The target is a volume per atom of 16.000 Å³ for Ti (P6/mmm), with a tolerance of 0.070 Å³. Runs with r2SCAN in the unnamed plane-wave code are made at different values of the pressure until it is met. The accessible settings are limited to 0, 4, 8 and 12 GPa.

The first setting tried is 0 GPa. It gives 17.017 Å³.

Because pressure lowers the volume per atom, the search can respond to a value that is too high in a definite way. It continues with 8 GPa. That run gives 16.013 Å³.

The target is reached at 8 GPa, where the value is 16.013 Å³. Altogether two runs were made.